The question is at which strain along [001] under uniaxial stress the volume per atom of SiGeO4 (Cmmm) reaches 8.554 Å³, within 0.007 Å³. I answered it with PBEsol calculations in VASP 6.6.1. Keep in mind that runs are only possible at -2.4, -1.2, 0, +1.2 and +2.4 %, so the answer has to be one of those settings.

The first run, at 0 %, gives 8.623 Å³. As the value is too high and stretching a crystal usually gives it more volume, the search shifts to -1.2 %. That run gave 8.587 Å³. Going by a straight line through the previous two points, the target should be near -2.3 %. At -2.4 %, the nearest setting on offer, the result is 8.551 Å³. So the answer is -2.4 %, where the value comes out at 8.551 Å³ (8.554 Å³ wanted), after three runs.